I looked for a crystal among 13 crystals that contain sulfur whose effective electron mass is 0.349 mₑ, allowing 0.080 mₑ either way, using rVV10 in the unnamed plane-wave code on one candidate at a time. Earlier calculations give the following minimum direct gap for the candidates:

| candidate | structure | minimum direct gap (eV) |
|---|---|---|
| W3MoS8 | P-6m2 | 1.360 |
| ZrHfS4 | P-3m1 | 1.410 |
| PbAs2Te2S2 | R-3m | 0.360 |
| SeC2S2N2 | Pnma | 2.034 |
| Ge4TeSe2S | Pm | 0.735 |
| HgH3CSO3 | C2/c | 2.701 |
| GeSnSeS | Pm | 0.883 |
| AgBP2S6 | C2 | 1.053 |
| H4CSN2 | Pmc2_1 | 3.136 |
| H16C11S2 | P-1 | 1.716 |
| SiGeS4 | I4_1/a | 1.105 |
| WMo3S8 | P-6m2 | 1.413 |
| GeSnSb4S8 | R-3m | 0.387 |

I rely on a trend seen in earlier results for crystals that contain sulfur: those with a larger minimum direct gap mostly have a larger effective electron mass.

The first run, on AgBP2S6, gives 0.930 mₑ. That is too high, so I take a crystal with a smaller minimum direct gap: GeSnSb4S8, with 0.387 eV. It gives 0.228 mₑ. The result is too low. Next is Ge4TeSe2S, whose minimum direct gap is larger at 0.735 eV, and it gives 0.238 mₑ. That is too low, so I take a crystal with a larger minimum direct gap: GeSnSeS, with 0.883 eV. It gives 0.310 mₑ. That matches the target of 0.349 mₑ, so the search ends here after four runs.